### Screening crystals that contain nitrogen by band gap: a guide for beginners

The task is to pick out, from 12 crystals that contain nitrogen, one that has a band gap of 1.228 eV within 0.100 eV. We calculate the band gap for a single candidate at a time with WC, run in FLEUR MaX-R8.1. The geometry of each crystal was taken from a previous relaxation, which used PBEsol as its method.

Before calculating anything, we collect the known mean atomic mass of every candidate in a table.

```
candidate,mean atomic mass (u)
AlGa2N3 (P6_3mc),34.74
TaNbCN (R3m),74.97
Ge5SnN8 (R-3m),42.42
YSc2Al2N5 (R-3m),30.28
GaAlN2 (P-4m2),31.18
YSc3In3N7 (R3m),47.59
Hf2Nb3CN4 (Immm),70.37
Al3P2N (I-4m2),26.15
Sc2GaN3 (Immm),33.61
Fe4N (Pm-3m),47.48
YSc3InN5 (R3m),40.86
Bi4N3F3 (C2/m),93.49
```

Earlier results for crystals that contain nitrogen show that those with a higher mean atomic mass mostly have a smaller band gap, and we can use this to guide our choice.

We begin with Bi4N3F3, whose band gap comes out as 0.000 eV. That falls short of the target, so we move to a lower mean atomic mass and calculate Hf2Nb3CN4 (70.37 u). The result is 0.000 eV. The result is too low. Following our rule, we turn to Ge5SnN8, which has a lower mean atomic mass of 42.42 u, and obtain 1.259 eV. Since this result falls within the tolerance, we have found the crystal that matches 1.228 eV, after three runs.